# Among crystals with the zinc-blende structure, a crystal with a given density

Which of 10 crystals with the zinc-blende structure has a density of 5.916 g/cm³, within 0.300 g/cm³? The density is calculated with SCAN in GPAW for one candidate at a time. For every candidate the mean atomic mass is already known, as listed below.

| candidate | mean atomic mass (u) |
|---|---|
| AlAs | 50.95 |
| RbF | 52.23 |
| CdS | 72.23 |
| AlSb | 74.37 |
| AlN | 20.49 |
| CuI | 95.22 |
| TaC | 96.48 |
| AlP | 28.98 |
| GeC | 42.32 |
| WC | 97.93 |

Earlier results for crystals with the zinc-blende structure show that those with a higher mean atomic mass mostly have a higher density, which guides the choice among these candidates. For AlSb, the first candidate, the result is 4.241 g/cm³. Since the result is too low, the next candidate has a higher mean atomic mass. This is CuI, at 95.22 u, and it gives 5.780 g/cm³. The crystal thus meets the target within the tolerance, and the search ended.